For Ti3VO8 (C2/m), the share of Ti replaced by Hf is varied until the maximum atomic spin moment comes to 0.916 μB within 0.008 μB. Method: AM05, program: VASP. The crystal structures had been relaxed beforehand with PBEsol. The available settings are limited to 0, 33.3, 66.7 and 100 %.

A first run at 0 % gives 0.817 μB.

66.7 % was chosen next, because the first run, made at one end of the range, had given a value that was too low and left settings on only one side. It gave 0.921 μB.

The value is within the tolerance, and the search was stopped here, after two runs.